## Search among crystals of space group Fd-3m that contain oxygen for a target refractive index

Calculations with PBEsol in VASP are made for one candidate at a time to find which of 15 crystals of space group Fd-3m that contain oxygen has a refractive index of 2.131 to within 0.040. The candidates and their minimum direct gaps, as obtained in earlier calculations, are listed here.

```
candidate  minimum direct gap (eV)
SiO2                         5.480
NaTaO3                       3.095
La2Ti2O7                     2.869
Y2Ti2O7                      2.836
In2Ge2O7                     1.381
CsAlO2                       4.379
Al2Si2O7                     4.167
Yb2Ti2O7                     2.599
KAlO2                        2.876
V2Cd2O7                      1.746
AlTlO2                       2.405
Lu2Si2O7                     5.197
Y2Hf2O7                      3.164
Sc2Ti2O7                     2.271
RbAlO2                       3.363
```

The choice of candidates follows a trend seen earlier for crystals of space group Fd-3m that contain oxygen. Where the minimum direct gap is larger, the refractive index is mostly lower.

Run 1: Lu2Si2O7, 2.029.

This is too low, so a crystal with a smaller minimum direct gap is next: CsAlO2, with 4.379 eV. It gives 1.819.

Contrary to the guiding rule, CsAlO2 is further from the target. Other factors besides minimum direct gap are involved, and the search goes on. Since the result is below target, RbAlO2 is chosen for its smaller minimum direct gap of 3.363 eV. It gives 1.686.

The result for RbAlO2 moved away from the target, against the rule of thumb. Minimum direct gap is therefore not the only factor. The search continues. Since the result is below target, Sc2Ti2O7 is chosen for its smaller minimum direct gap of 2.271 eV. It gives 2.574.

Linear estimate from the last two points: minimum direct gap about 2.816 eV. The closest remaining candidate is Y2Ti2O7, at 2.836 eV, which yields 2.451.

The result is too high. Y2Hf2O7, with a larger minimum direct gap (3.164 eV), follows and gives 2.138.

This is the crystal that was looked for, and the search ends.